The question is which of 13 crystals that contain silver has a longitudinal speed of sound of 3.09 km/s, to within 0.08 km/s. The longitudinal speed of sound is calculated for one candidate at a time with VASP at the r2SCAN level. The following table lists the known mean atomic mass of all candidates.

| candidate | mean atomic mass (u) |
|---|---|
| CrAgS2 (R3m) | 56 |
| Al2GaAg3S6 (P31m) | 53 |
| AgPt (P4/mmm) | 151 |
| Ag2Te (Cmce) | 114 |
| SrAgO2 (P4/mmm) | 57 |
| In2Ag2Te3Se (C2) | 113 |
| GaInAg2S4 (I-42m) | 66 |
| Ni2AgGe (Heusler) | 74 |
| CdAg (WC type) | 110 |
| AgO (P4_2/mmc) | 62 |
| AlAgS2 (P3m1) | 50 |
| AgNbO3 (C2/m) | 50 |
| AgGaS2 (P-4m2) | 60 |

Earlier results for crystals that contain silver show that those with a higher mean atomic mass mostly have a lower longitudinal speed of sound, and this guides the choice of candidate.

For Ni2AgGe, the first crystal calculated, the longitudinal speed of sound is 4.35 km/s.

This is too high, so a crystal with a higher mean atomic mass is taken next: In2Ag2Te3Se, whose mean atomic mass is 113 u. It gives 3.28 km/s.

On a linear estimate from the last two results, the target corresponds to a mean atomic mass of roughly 120 u. The closest remaining candidate is Ag2Te, at 114 u, which yields 3.09 km/s.

As the value lies within the tolerance of the target, this crystal is the one sought, found after three runs.